## Finding the pressure at which Li (bcc) has the mean nearest-neighbour distance we want

Here is the question. At which pressure does the mean nearest-neighbour distance of Li (bcc) reach 2.86 Å, within 0.01 Å? We answer it with PET-OMAD-S calculations in UPET. The catch is that runs exist for 0, 1, 2 and 4 GPa and for nothing in between.

The search begins at 0 GPa, which gives 2.97 Å. Right now we are too high. From physics, pressure usually brings the atoms closer together. So the next run should use 1 GPa. That run gives 2.91 Å. A linear estimate from the last two points puts the target near 1.8 GPa. We run at 2 GPa, the closest available setting. That gives 2.85 Å. This is close enough to 2.86 Å. We are done, after three runs.